### Search of crystals with the rock-salt structure that contain bismuth for a wanted density

Calculations with PET-OMat-S in UPET 0.3.1 were used to find, among 11 crystals with the rock-salt structure that contain bismuth, one whose density is 8.9 g/cm³, within 0.1 g/cm³. One candidate was calculated at a time.

The mean atomic mass is already known for every candidate and is listed below:

```json
[
  {"candidate": "HoBi", "mean atomic mass (u)": 187.0},
  {"candidate": "PbBi", "mean atomic mass (u)": 208.1},
  {"candidate": "ScBi", "mean atomic mass (u)": 127.0},
  {"candidate": "SmBi", "mean atomic mass (u)": 179.7},
  {"candidate": "BiSb", "mean atomic mass (u)": 165.4},
  {"candidate": "LaBi", "mean atomic mass (u)": 173.9},
  {"candidate": "YBi", "mean atomic mass (u)": 148.9},
  {"candidate": "SnBi", "mean atomic mass (u)": 163.8},
  {"candidate": "DyBi", "mean atomic mass (u)": 185.7},
  {"candidate": "BiSe", "mean atomic mass (u)": 144.0},
  {"candidate": "GdBi", "mean atomic mass (u)": 183.1}
]
```

Earlier results for crystals with the rock-salt structure that contain bismuth show that those with a higher mean atomic mass mostly have a higher density, and this was used to guide the choice of candidates. The first candidate taken was GdBi, and its density came out as 9.2 g/cm³. Too high a result was obtained, and the next candidate, LaBi, was picked for its lower mean atomic mass of 173.9 u. Its result is 7.8 g/cm³. A linear estimate from the last two results places the target at a mean atomic mass of about 181.1 u. The nearest remaining candidate is SmBi, at 179.7 u, which gave 8.9 g/cm³. The tolerance is met, so this is the crystal that was being looked for.